Locating the biaxial strain in the (0001) plane at which ZnGeN2 (R3m) attains a given strain normal to the plane

The aim here is to find the biaxial strain in the (0001) plane for which ZnGeN2 (R3m) has a strain normal to the plane of 0.4 %, within 0.1 %, using PET-MAD-S 1.6 calculations in UPET. Runs are limited to -1.6, -0.8, +0.8 and +1.6 %, and no intermediate settings are available.

The first run, at +1.6 %, gives -0.7 %.

So far the value is too low. It is known that a crystal that is stretched in a plane usually gets thinner across it. The search therefore moves to +0.8 %, which gives -0.3 %.

From the last two runs, a linear estimate puts the target at roughly -0.60 %. The run at -0.8 %, the nearest available setting, gives 0.4 %.

With this, the target of 0.4 % is met within the tolerance, and the search stops here.